This search runs through 13 crystals that contain germanium to find a mean nearest-neighbour distance of 2.2898 Å, allowing 0.0300 Å. Calculations with PBE in GPAW are done for one crystal at a time.

For all candidates, the mean atomic mass is known in advance. The values are as follows.

| candidate | structure | mean atomic mass (u) |
|---|---|---|
| Ge8Te3Se2S3 | C2/m | 76 |
| GeAs2S4 | Pnma | 50 |
| Rh3Ge | Cu3Au type | 95 |
| NaLiGe2 | Imm2 | 44 |
| Ge2C | I-4m2 | 52 |
| Cd2GeSnO6 | R3 | 51 |
| Si2Ge4SnPb | Pm | 84 |
| Si5Ge3Pb4 | P3m1 | 99 |
| V2WGe6 | C222 | 80 |
| Ge4SnC3 | P3m1 | 56 |
| GeSn3C2 | P3m1 | 75 |
| GeSb7 | R3m | 116 |
| GeSb2Te2S2 | Imm2 | 91 |

For crystals that contain germanium, earlier results indicate that the mean nearest-neighbour distance is mostly larger where the mean atomic mass is higher. This serves as a guide.

Starting with Cd2GeSnO6, the result is 2.0100 Å. Since the value is too low, the search moves to a higher mean atomic mass. GeSn3C2, with 75 u, gives 2.2849 Å. This is the crystal sought. The search ends after two runs.